Our task is to find, among 11 crystals of space group I-4m2 that contain oxygen, a crystal whose transverse speed of sound equals 2.89 km/s within 0.05 km/s. Calculations with SevenNet-l3i5+D3(BJ) in SevenNet 0.13.0 are carried out for one candidate at a time.

Earlier work has established the mean nearest-neighbour distance of all candidates. The values are as follows.

| candidate | mean nearest-neighbour distance (Å) |
|---|---|
| NbInGe2O8 | 1.820 |
| NbInSiGeO8 | 1.770 |
| HfSi2SnO8 | 1.715 |
| Zr2SiGeO8 | 1.771 |
| Ti2SiGeO8 | 1.740 |
| LuNbSi2O8 | 1.718 |
| Hf2SiSnO8 | 1.849 |
| ScTaO4 | 2.001 |
| Sc2AsPO8 | 1.718 |
| Hf2SiGeO8 | 1.764 |
| SiGeSn2O8 | 1.767 |

Since earlier results for crystals of space group I-4m2 that contain oxygen show that a larger mean nearest-neighbour distance mostly accompanies a lower transverse speed of sound, we let the mean nearest-neighbour distance guide the choice. For Hf2SiGeO8, the first candidate, the transverse speed of sound is found to be 3.61 km/s. As the result is too high, we proceed to Hf2SiSnO8, whose mean nearest-neighbour distance of 1.849 Å is larger. The calculation gives 3.08 km/s. This is too high, so a crystal with a larger mean nearest-neighbour distance is taken next: ScTaO4, with a mean nearest-neighbour distance of 2.001 Å. It gives 2.86 km/s. This meets the requirement, and the search is complete after three runs.